The question here is what share of Ge replaced by Zr brings the formation energy of Si3Ge3N8 (Pm) to -0.81 eV/atom, to within 0.03 eV/atom. Calculations with PBEsol in GPAW answer it. The settings we could run are 0, 33.3, 66.7 and 100 %. Nothing in between was computed.

Starting at 100 % gives -1.18 eV/atom. The value from the first run is too low, and that run used the end setting of the range. So the only settings worth trying are on the opposite side. With 66.7 % the result is -1.01 eV/atom. The last two runs, joined by a straight line, hit the target at roughly 28 %. 33.3 % is the nearest setting I can use, and it gives -0.80 eV/atom. Close enough to the target of -0.81 eV/atom. Done after three runs.

All runs described above are collected in the table below, in run order.

```
share replaced (%),formation energy (eV/atom)
100,-1.18
66.7,-1.01
33.3,-0.80
```